**Finding the strain along [100] under uniaxial stress that gives CuSeO4 (Cmcm) a target transverse strain**

Calculations with SevenNet-0 in SevenNet are used to find out at which strain along [100] under uniaxial stress the transverse strain of CuSeO4 (Cmcm) equals 0.7 %, to within 0.1 %. Only the settings -1.5, -0.75, +0.75 and +1.5 % can be computed.

Starting at +0.75 %, the calculation returns -0.3 %. The next setting follows from the fact that a crystal that is stretched in one direction usually shrinks across it. Since the value so far is too low, the run is made at -1.5 %, and the result is 0.6 %. The search is complete after two runs, because this value is within the tolerance.